## Searching among crystals that contain lithium for a set value of transverse speed of sound

The goal is to find, among 13 crystals that contain lithium, a crystal with a transverse speed of sound of 2.92 km/s. A deviation of 0.10 km/s is accepted. The transverse speed of sound of each candidate is computed separately with PBEsol in VASP. The mean nearest-neighbour distance of each candidate is known from earlier calculations. The values are listed below.

```
candidate	structure	mean nearest-neighbour distance (Å)
Li2AlPd	F-43m	2.61
RbLi3I4	Pm-3m	3.23
Li4BrCl3	Pm-3m	2.58
Li3ScPd4	Im-3m	2.63
LiSbS2	R-3m	2.69
Li2MgSn	P6_3/mmc	2.80
Li4BrN	R-3m	2.10
NaLi3H4	Pm-3m	2.12
Li3Al2	R-3m	2.71
Li4PbSe2I2	P4/mmm	2.66
Li3VO4	I-42m	1.81
LiNi3H4	Pm-3m	1.83
LiIn3P2Te2	P-4m2	2.61
```

For crystals that contain lithium, earlier results link the mean nearest-neighbour distance and the transverse speed of sound. Where the mean nearest-neighbour distance is larger, the transverse speed of sound is mostly lower. This guides the selection.

1. The calculation for Li3ScPd4 comes first. It yields 2.40 km/s.
2. The result falls short of the target. So we choose Li4BrCl3, whose mean nearest-neighbour distance is smaller at 2.58 Å. Its result is 2.94 km/s.

This crystal fulfils the target of 2.92 km/s. The search is complete.